We want to find the pressure at which MoTe2O9 (P-3m1) has a volume per atom of 13.4 Å³, give or take 0.1 Å³. To find it, we run PET-OMAD-S calculations in UPET 0.3.1. The available settings are limited to 0, 5, 10 and 15 GPa.

We start at 0 GPa and get 14.4 Å³. Our current value is too high, and pressure lowers the volume per atom. The search therefore moves to 10 GPa, which gives 13.7 Å³. A straight line through the last two runs reaches the target at about 14.3 GPa. The nearest setting available is 15 GPa, which gives 13.4 Å³. The result is close enough to the target, so we are done after three runs.